Using PBE in CP2K, we look for the share of O replaced by S at which ZrHfO4 (Cmmm) has a volume per atom of 17.01 Å³, give or take 0.50 Å³. The available settings are 0, 25, 50, 75 and 100 %. Calculations at any other setting cannot be requested.

A first run at 0 % yields 12.85 Å³.

With the first result too low and the first setting already at the edge of the range, there is only one direction left to search. Running 25 % next gives 14.82 Å³.

A straight line through the last two runs reaches the target at about 53 %. The nearest setting available is 50 %, which gives 17.16 Å³.

With that, the target is reached within the tolerance and the workflow stops.